**How the volume per atom of ZrHfPb2O6 (Pmm2) depends on biaxial strain in the (001) plane: status of the search**

My target is a volume per atom of 14.724 Å³ for ZrHfPb2O6 (Pmm2), with a tolerance of 0.020 Å³. I vary the biaxial strain in the (001) plane and calculate each setting with MACE-MPA-0 in MACE. For this question I am limited to the settings -2, -1, 0, +1 and +2 %, and I cannot place runs between them.

At +2 % I get 15.199 Å³.

The value so far was too high. Since stretching a crystal usually gives it more volume, I moved to 0 %, on the side this points to, and obtained 14.882 Å³.

On a linear estimate through the last two runs, the target lies at about −1.0 %. I used −1 %, the nearest available, and obtained 14.776 Å³.

I kept going in the same direction, to −2 %, since the last step was not large enough. This gave 14.732 Å³.

That is close enough to the target of 14.724 Å³, and the search ends here.